Which of the crystals that contain chlorine has the wanted band gap?

Using Quantum ESPRESSO with PBEsol, candidates from 10 crystals that contain chlorine are calculated one by one until the band gap matches 4.32 eV within 0.10 eV. For each candidate, the formation energy was obtained in earlier calculations. The values are collected here.

```json
[
  {"candidate": "Rb3ZnCl5 (I4/mcm)", "formation energy (eV/atom)": -1.775},
  {"candidate": "Na2HCl (R-3m)", "formation energy (eV/atom)": -0.996},
  {"candidate": "K4ICl3 (Pm-3m)", "formation energy (eV/atom)": -1.862},
  {"candidate": "Li4NCl (R-3m)", "formation energy (eV/atom)": -0.928},
  {"candidate": "Li6ICl5 (Cmmm)", "formation energy (eV/atom)": -1.759},
  {"candidate": "Cs4TaGaCl12 (R-3m)", "formation energy (eV/atom)": -1.712},
  {"candidate": "InCuAsCl (I2_12_12_1)", "formation energy (eV/atom)": -0.225},
  {"candidate": "Na4I3Cl (Pm-3m)", "formation energy (eV/atom)": -1.485},
  {"candidate": "Rb2BrClO6 (Cm)", "formation energy (eV/atom)": -0.780},
  {"candidate": "Cs2AlInCl6 (Fm-3m)", "formation energy (eV/atom)": -1.672}
]
```

For crystals that contain chlorine, the formation energy and the band gap mostly move in opposite directions in earlier results, with a higher formation energy going with a smaller band gap. The choice below follows this.

First, Li4NCl is calculated, giving 1.72 eV. Since the result is too low, we pick a crystal with a lower formation energy, namely Rb3ZnCl5 (-1.775 eV/atom), and get 4.25 eV. The search among the candidates therefore ends with this crystal, whose result lies within the tolerance.